Among 12 crystals that contain gallium, we search for one whose formation energy is -1.47 eV/atom within 0.06 eV/atom. The candidates are calculated one by one with PBEsol, using Quantum ESPRESSO 7.5.

For each candidate, the volume per atom from earlier calculations is listed here.

<table>
<tr><th>candidate</th><th>volume per atom (Å³)</th></tr>
<tr><td>MgGa6Fe6 (P6/mmm)</td><td>13.3</td></tr>
<tr><td>Al3Ga2In3N8 (Cm)</td><td>12.5</td></tr>
<tr><td>Ga6As5P (P3m1)</td><td>22.2</td></tr>
<tr><td>Mg3GaAs (Pm-3m)</td><td>24.6</td></tr>
<tr><td>GaIn4P5 (Imm2)</td><td>24.2</td></tr>
<tr><td>GaInSbP (Pmc2_1)</td><td>26.6</td></tr>
<tr><td>Ga3SbN2 (I-4m2)</td><td>16.2</td></tr>
<tr><td>GaAs (wurtzite)</td><td>22.7</td></tr>
<tr><td>Sc2AlGaSe6 (Cm)</td><td>22.7</td></tr>
<tr><td>Ga2SbP3 (I-4m2)</td><td>23.0</td></tr>
<tr><td>YSc2GaN4 (R-3m)</td><td>11.5</td></tr>
<tr><td>Sc6GaN7 (R-3m)</td><td>10.9</td></tr>
</table>

Earlier results suggest a useful rule for crystals that contain gallium: those with a larger volume per atom mostly have a higher formation energy. The search followed this rule.

1. The first candidate is GaIn4P5, and its formation energy comes out as -0.24 eV/atom.
2. To bring the value down, we take Al3Ga2In3N8, which has a smaller volume per atom (12.5 Å³). This gives -0.66 eV/atom.
3. Too high, so we move to a smaller volume per atom. The candidate Sc6GaN7 has 10.9 Å³ and gives -1.82 eV/atom.
4. A straight-line estimate through the latest two results gives a volume per atom of about 11.4 Å³. Of the candidates not yet calculated, YSc2GaN4 lies nearest, at 11.5 Å³, and yields -1.49 eV/atom.

This crystal therefore meets the requirement, which completes the search after four runs.